Which of 14 crystals that contain gallium had a density of 4.914 g/cm³, within 0.200 g/cm³? To find out, we calculated the density of one candidate at a time, using PBEsol in GPAW. Before starting, we collected the known mean atomic mass of each candidate in a table.

```
candidate   structure  mean atomic mass (u)
Ga2HgS4           I-4                 66.90
GaAs        NiAs type                 72.32
GaBiN2           P3m1                 76.68
Ca2GaSn          Amm2                 67.15
Ga6CuIr         P-6m2                 84.26
GaAu2        P6_3/mmc                154.55
Ga7Ge5             Cm                 70.93
GaInAu2S4       I-42m                 88.34
AlGaInTe3        C2/m                 99.05
GaTlAs2        P4/mmm                105.99
GaB2P3         Cmc2_1                 30.71
BaGa3Sn2        P-3m1                 97.32
NaGa2AgSe4        I-4                 73.27
GaInAs2          Aem2                 83.60
```

From earlier results we knew that, for crystals that contain gallium, the density mostly rose with the mean atomic mass. So when we needed a higher density, we looked at candidates with a higher mean atomic mass. The first candidate was Ga6CuIr, and its density came out as 8.686 g/cm³. Since the value was too high, the next candidate needed a lower mean atomic mass. We took GaB2P3 (30.71 u), which gave 3.586 g/cm³. Too low. We moved to a crystal with a higher mean atomic mass and chose Ga2HgS4, at 66.90 u. Its result was 4.939 g/cm³. That was close enough, and we had found the crystal we were after.